Which pressure gives GePb3C2 (P3m1) a mean nearest-neighbour distance of 2.4033 Å? The tolerance is 0.0010 Å. Runs with PET-OMAD-S in UPET 0.3.1 settle this. Runs are available only at the following settings: 0, 1, 2 and 3 GPa.

A first calculation at 3 GPa yields 2.3943 Å. It is known that pressure usually brings the atoms closer together. The value reached so far is too low. The next run therefore uses 1 GPa. Its result is 2.4118 Å. A linear estimate from the last two runs puts the target near 2.0 GPa. The run is made at 2 GPa, the closest setting. The result is 2.4026 Å. This is close enough to the target. No further runs are needed.